**Selecting from crystals that contain lutetium by band gap**

Which of 11 crystals that contain lutetium has a band gap of 4.1 eV, within 0.2 eV? The band gap is calculated with PBE in SIESTA 5.4.2, one candidate at a time. The structures were relaxed with a different method, PBEsol, before these calculations.

The candidates and their known mean atomic masses are as follows.

```
candidate              mean atomic mass (u)
LuAuSn (half-Heusler)                163.55
LiLu4AlSe8 (F-43m)                    97.54
LuYAl2O6 (R32)                        41.38
Lu4Y2O9 (R3)                          68.11
Lu4AlGaIn4N10 (Pm)                    69.80
LuGa2InO6 (P-3m1)                     52.52
RbLuS2 (R-3m)                         81.14
LaLuSi2O7 (C2)                        43.82
LuNbO4 (I4_1/amd)                     55.31
LuAuGe (P6_3mc)                      148.19
LuTaGe2O6 (P4/mmm)                    59.72
```

In crystals that contain lutetium, as earlier results show, the band gap mostly falls as the mean atomic mass rises: a higher mean atomic mass goes with a smaller band gap. This guides the search.

The first calculation, for LuTaGe2O6, gives 0.2 eV. The value lies below the target, so the next candidate needs a lower mean atomic mass. LuYAl2O6, with 41.38 u, gives 5.4 eV. A linear estimate through the last two points gives a mean atomic mass of about 45.97 u. The nearest candidate still untried is LaLuSi2O7, at 43.82 u, and it gives 4.8 eV. The value lies above the target, so the next candidate needs a higher mean atomic mass. LuNbO4, with 55.31 u, gives 4.0 eV. That settles it: this is the crystal that was looked for.